For ZrHfSe4 (single layer), we look for the share of Se replaced by S at which the lattice parameter b comes to 6.343 Å, allowing a deviation of 0.010 Å. Each run uses PBE in VASP. Calculations are available only at the following settings: 0, 37.5, 62.5, 75 and 100 %.

The first run, at 37.5 %, gives 6.472 Å.

The value is too high, but one result does not show the direction. A second run at 75 % gives 6.394 Å.

From a linear estimate based on the last two results, the target lies near 100 %. At 100 %, the closest setting, the result is 6.347 Å.

Here the result meets the target within the tolerance, and the search is complete after three runs.